The aim is to find the biaxial strain in the (10-10) plane that brings the volume per atom of MoSiC2 (P3m1) to 11.675 Å³, within a tolerance of 0.010 Å³. The calculations are carried out with PET-OMat-S in UPET 0.3.1. The accessible settings are limited to 0, +0.8, +1.6 and +2.4 %, and the answer is therefore confined to these values.

A first calculation was made at 0 %. It gave 11.578 Å³. The present result is too low, and because stretching a crystal usually gives it more volume, the appropriate side of the range is clear. The next run, at +1.6 %, returned 11.720 Å³. According to a linear estimate based on the last two runs, the target lies at about +1.09 %. The nearest possible setting is +0.8 %, and it gave 11.679 Å³. The target is thus met within the tolerance, and the search concludes.